Locating a wanted maximum zone-centre phonon frequency without LO shift among crystals that contain titanium

Among 14 crystals that contain titanium, the search is for a crystal with a maximum zone-centre phonon frequency without LO shift of 397.5 cm⁻¹, within 20.0 cm⁻¹, and the candidates are taken one by one and calculated with PET-OMAD-S using UPET 0.3.1.

Earlier calculations have already provided the mean nearest-neighbour distance for every candidate, and these values are collected below.

| candidate | structure | mean nearest-neighbour distance (Å) |
|---|---|---|
| Ti2IrMo | Heusler | 2.6746 |
| TiWC | I-4m2 | 2.0526 |
| Ti2TaMo3 | Cmmm | 2.6677 |
| CaTi2SnS6 | P4/mmm | 2.5315 |
| TiTaN2 | P-6m2 | 2.1678 |
| TiVMoC2 | R3m | 2.0810 |
| TiVGe2 | Pmm2 | 2.6161 |
| Ti2VCN2 | I4/mmm | 2.0588 |
| TiSi2C3 | I-4m2 | 1.9158 |
| Ti5Nb | Pmm2 | 2.6783 |
| Ti3WSi8 | Amm2 | 2.4773 |
| ZrHf3TiN5 | Imm2 | 2.2052 |
| Ti2TaW3 | P3m1 | 2.7104 |
| TiAu | P4/nmm | 2.7019 |

Previous results for crystals that contain titanium suggest an opposing trend: where the mean nearest-neighbour distance is larger, the maximum zone-centre phonon frequency without LO shift is mostly lower, and the search draws on this.

The search begins with Ti3WSi8, whose maximum zone-centre phonon frequency without LO shift comes out as 456.3 cm⁻¹. The result is too high, so a candidate with a larger mean nearest-neighbour distance is needed, and CaTi2SnS6, at 2.5315 Å, gives 411.0 cm⁻¹. It follows that this is the crystal being looked for, found after two runs.